**Target band gap for C4S3Cl4 (P-1): scan of pressure**

Calculations with CAM-B3LYP in the unnamed code determine the pressure that brings the band gap of C4S3Cl4 (P-1) to 5.88 eV within 0.02 eV. Geometries come from a relaxation with r2SCAN+D3(BJ). The available settings are limited to 0, 1.5, 3 and 4.5 GPa.

The first run, at 4.5 GPa, gives 5.67 eV. 3 GPa is tried next, as the first run, made at the outermost setting, came out too low and left settings on one side only. Result: 5.77 eV. A straight line through the last two results points to about 1.3 GPa. The nearest setting, 1.5 GPa, gives 5.89 eV. The search is complete after three runs, as this result lies within tolerance.